At what pressure does the lattice parameter a of GeTe (R3m) come to 4.129 Å, within 0.002 Å? This is settled by calculations with SCAN in VASP. No settings other than 0, 0.5, 1 and 2 GPa were accessible to the calculations.

A first calculation at 0 GPa gives 4.176 Å. It is known that pressure usually shortens the lattice parameters. As the current value is too high, the next run uses 1 GPa and gives 4.150 Å. A straight line through the last two runs reaches the target at about 1.81 GPa. The nearest available setting, 2 GPa, gives 4.129 Å. The search thus ends after three runs, the target of 4.129 Å being met within the tolerance.